## Crystals of four elements: selection by formation energy

To identify which of 8 crystals of four elements had a formation energy of -1.276 eV/atom within 0.090 eV/atom, the candidates were calculated individually with PBEsol in Quantum ESPRESSO 7.5. Previously calculated values of the volume per atom for the candidates were as follows.

```
candidate	structure	volume per atom (Å³)
Ga4As2PN	P-42m	18.7
TaNi6SiGe	P-6	11.7
ZnPbPN	P3m1	18.8
SrCaMn2O6	P4/mmm	10.6
ZnHg4Te4Se	R3m	32.2
Sc2SeSO	P6_3mc	17.4
Hf3VWC5	R3m	11.1
ZrHfGe2O8	P2	12.2
```

Earlier work on crystals of four elements had shown a general tendency for a larger volume per atom to accompany a higher formation energy, and the search followed this tendency.

The search began with ZrHfGe2O8, which gave a formation energy of -2.556 eV/atom. As the value fell short of the target, the next candidate was ZnPbPN, whose volume per atom was larger at 18.8 Å³. The result was 0.325 eV/atom. By a linear estimate from the two latest results, the target corresponds to a volume per atom of about 15.1 Å³. The closest remaining candidate, Sc2SeSO at 17.4 Å³, yielded -2.355 eV/atom. A straight line through the last two results put the target at a volume per atom of about 18.0 Å³. Of the candidates left, Ga4As2PN came nearest, at 18.7 Å³, and it gave -0.220 eV/atom. The search, which comprised four runs in total, did not produce the wanted crystal. Its guiding rule and the results obtained up to that point required a volume per atom from 17.4 Å³ to 18.7 Å³, and no remaining candidate met this condition. The nearest result, -0.220 eV/atom, belonged to Ga4As2PN.